The target is a transverse speed of sound of 1.58 km/s, with a tolerance of 0.08 km/s. There are 12 crystals of four elements to choose from. Each transverse speed of sound comes from a SevenNet-0 calculation in SevenNet.

The table below lists the mean nearest-neighbour distance of each candidate. These values come from earlier calculations.

```
candidate    structure  mean nearest-neighbour distance (Å)
Ti2CoRuSb2         R3m                               2.5859
CaMgAsBr          Pmm2                               2.6854
CdPbSeS            R3m                               2.8689
MnNiPtRu          Pmmm                               2.5846
ZrHf3W2N6           R3                               2.2255
Ba3ZrSn2O9      P4/mmm                               2.2689
AlGaIn2S6        P-6m2                               2.4598
Cs4TiGeCl12       R-3m                               2.6620
Zr4Hf2CN5         P3m1                               2.2884
Zn2InAgSe4       I-42m                               2.5440
ZrGe2SnO8         Cmmm                               1.9537
TaNbV2O8          C222                               2.0055
```

The choice of candidate relies on earlier results for crystals of four elements. In those results, the transverse speed of sound is mostly lower where the mean nearest-neighbour distance is larger.

The first candidate is ZrHf3W2N6. Its transverse speed of sound comes out as 2.79 km/s. The value is too high. The next crystal, Ti2CoRuSb2, has a larger mean nearest-neighbour distance of 2.5859 Å. The result is 1.94 km/s. A straight line through the last two results puts the target at a mean nearest-neighbour distance of about 2.7385 Å. Of the crystals left, CaMgAsBr comes nearest, with 2.6854 Å. It gives 1.93 km/s. This is too high. So a crystal with a larger mean nearest-neighbour distance is next: CdPbSeS, with 2.8689 Å. It gives 1.54 km/s. This matches the target of 1.58 km/s within the tolerance. The search ends with this crystal.